The task is to find the pressure at which the mean nearest-neighbour distance of Sr2CaMoO6 (Fm-3m) reaches 2.121 Å, within 0.001 Å. Calculations with PBEsol in SIESTA 5.4.2 answer it. Only 0, 1.5, 3 and 4.5 GPa can be used. Other settings are not available for runs.

The search starts at 1.5 GPa. The result is 2.133 Å.

So far the result is too high. Since pressure usually brings the atoms closer together, the search moves to 4.5 GPa. That run gives 2.121 Å. The result meets the target of 2.121 Å within the tolerance. The search stops after two runs.